At which biaxial strain in the (001) plane does the minimum direct gap of Mo2Se3S (Pmn2_1) reach 1.154 eV, within 0.010 eV? Calculations with optB88-vdW in CP2K are used to answer this. The crystal structures had been relaxed beforehand with r2SCAN+D3(BJ). Calculations are available at -2.4, -1.6, -0.8 and 0 % and at no other settings.

At 0 %, the starting point, the result is 1.276 eV.

Too high a value from the first run, made at the end of the available range, leaves only one direction open. The next run therefore uses -1.6 % and gives 1.186 eV.

According to a straight line through the two most recent results, the target lies at about -2.17 %. Since the nearest setting available is -2.4 %, the next run is made there and gives 1.136 eV.

For the target of 1.154 eV, the search ends without a match. The adjacent settings -2.4 % and -1.6 % fall on either side of it, neither within the tolerance. Closest is -2.4 %, at 1.136 eV, and a straight line between the two results meets the target near -2.11 %.

Each of the runs discussed so far appears in the table that follows, arranged in order of execution.

\begin{tabular}{lr}
\hline
strain (\%) & minimum direct gap (eV) \\
\hline
0 & 1.276 \\
-1.6 & 1.186 \\
-2.4 & 1.136 \\
\hline
\end{tabular}